# Tuning the mean nearest-neighbour distance of SiP2O7 (P2_1/c) through the share of P replaced by As

My goal was a mean nearest-neighbour distance of 1.63 Å for SiP2O7 (P2_1/c), within 0.01 Å, by adjusting the share of P replaced by As. I did the calculations in CP2K at the PBE level. Of all the settings, only 0, 25, 50, 75 and 100 % are open to me for runs.

The first calculation was at 0 %. It came out at 1.56 Å.

The value from my first run was too low, and that run had used the last setting available in that direction. That left one side only, so I tried 25 % and got 1.59 Å.

Following a straight line through the last two results, I expected the target near 58 %. So I tried 50 %, the nearest setting, and got 1.63 Å.

This is close enough to 1.63 Å, and the search ended with that run.